Which of 14 crystals with the Heusler structure has an elastic constant C44 of 144.41 GPa, within 5.00 GPa? We calculate the elastic constant C44 one candidate at a time with MACE-MPA-0 in MACE.

Below is the mean nearest-neighbour distance of each candidate, as obtained in earlier calculations.

| candidate | mean nearest-neighbour distance (Å) |
|---|---|
| Li2LaIn | 3.06 |
| TaNbMo2 | 2.80 |
| LiPdSn2 | 2.95 |
| Li2AgSb | 2.84 |
| ZrCo2Sn | 2.71 |
| TaAlFe2 | 2.56 |
| Li2LaAl | 3.01 |
| Ni2CuSn | 2.59 |
| TaAl2Ni | 2.64 |
| AgAuPb2 | 3.17 |
| Li2LaGa | 2.98 |
| AlFe2Mo | 2.54 |
| Al2NiRu | 2.55 |
| MnGaCo2 | 2.49 |

For crystals with the Heusler structure, earlier results link a larger mean nearest-neighbour distance to a lower elastic constant C44 in most cases. Candidates are picked with this in mind.

We begin with Ni2CuSn, which gives 90.65 GPa. This is too low, so the next candidate has a smaller mean nearest-neighbour distance: MnGaCo2, with 2.49 Å. It gives 146.22 GPa. That meets the target of 144.41 GPa within the tolerance. The search ends here, after two runs.